At what pressure does the mean nearest-neighbour distance of CaGa2P2 (P6_3/mmc) come to 2.4969 Å, within 0.0020 Å? This is answered by calculations with PET-OMAD-S, carried out in UPET 0.3.1. The settings covered by the runs are 0, 1, 2 and 3 GPa. No other settings can be checked with this data.

At 0 GPa, the first calculation gives 2.5090 Å. Because pressure usually brings the atoms closer together, a value that is too high tells us which side to search next. The next setting is 1 GPa, with a result of 2.4973 Å. The result is within the tolerance, so the search stops here.